**Exercise: a search through crystals of space group P3_221 for a chosen elastic constant C33**

In this exercise, we search 8 crystals of space group P3_221 for one with an elastic constant C33 of 70 GPa, to within 2 GPa. Each candidate is calculated separately with PBE in VASP. The following table shows the mean nearest-neighbour distance for all candidates, known from earlier calculations.

```
candidate	mean nearest-neighbour distance (Å)
SiO2	1.625
Se	2.404
S	2.071
GeO2	1.766
SnO2	1.971
Te	2.891
HgTe	2.744
CdSe	2.684
```

Earlier results for crystals of space group P3_221 show that those with a larger mean nearest-neighbour distance mostly have a lower elastic constant C33. We use this to guide the choice. The first candidate is SiO2, and its elastic constant C33 comes out as 88 GPa. Too high. Next is S, whose mean nearest-neighbour distance is larger, at 2.071 Å. Its result is 93 GPa. Unexpectedly, S lands further from the target than before. The mean nearest-neighbour distance alone does not decide the result. We keep searching. We need a lower result, which points to a larger mean nearest-neighbour distance. CdSe, with 2.684 Å, gives 72 GPa. This lies within the tolerance of the target, so we have found our crystal.